The aim is to find the share of Ge replaced by Si for which Ge (diamond) has a lattice parameter a of 5.5650 Å, to within 0.0100 Å. Calculations with LDA, carried out in GPAW, serve this purpose. For this purpose, computations are limited to the values 0, 25, 50, 75 and 100 %.

The first run, at 50 %, gives 5.5130 Å.

This value is too low, and a single run does not indicate in which direction to proceed. A second run is therefore made at 25 %, giving 5.5702 Å.

With this result the target of 5.5650 Å is met within the tolerance, and the search is complete.

The exact target of 5.5650 Å would, according to interpolation between the runs, be attained at about 27.3 %.